Finding the biaxial strain in the (110) plane that gives Sc3V3Tl2C2 (P-4m2) a chosen volume per atom

For Sc3V3Tl2C2 (P-4m2), the volume per atom should reach 16.22 Å³, within 0.02 Å³. The biaxial strain in the (110) plane needed is found with PET-OMat-S in UPET. Calculations are available only at -1, -0.5, 0, +0.5 and +1 %.

The first run, at 0 %, gives 16.17 Å³. So far the result is too low, and stretching a crystal usually gives it more volume. The search therefore continues with +1 %, giving 16.39 Å³.

With the target bracketed by 0 % and +1 %, the next run, at +0.5 %, gives 16.28 Å³. The target of 16.22 Å³ falls between the results for the adjacent settings 0 % and +0.5 %, and neither is within the tolerance. Interpolation gives about +0.23 %. Of the settings available, 0 % is closest, with 16.17 Å³.

Below, each run appears in the order in which it was made.

| strain (%) | volume per atom (Å³) |
|---|---|
| 0 | 16.17 |
| 1 | 16.39 |
| 0.5 | 16.28 |